I searched for the share of Ta replaced by Hf at which the density of Ta6In5 (P6_3/mmc) comes to 11.26 g/cm³, with a tolerance of 0.04 g/cm³, running SevenNet-0 in SevenNet. For this I'm restricted to runs at 0, 25, 66.7, 75 and 100 %.

At 100 % the first calculation gives 10.88 g/cm³.

A run at one limit of the range gave a value that is too low. The search can only move inward from there. Next comes 66.7 %, with a result of 11.34 g/cm³.

A straight line through the last two runs reaches the target at about 72.5 %. The nearest setting I can use is 75 %, which gives 11.24 g/cm³.

With 11.24 g/cm³ at 75 %, the target of 11.26 g/cm³ is met after three runs.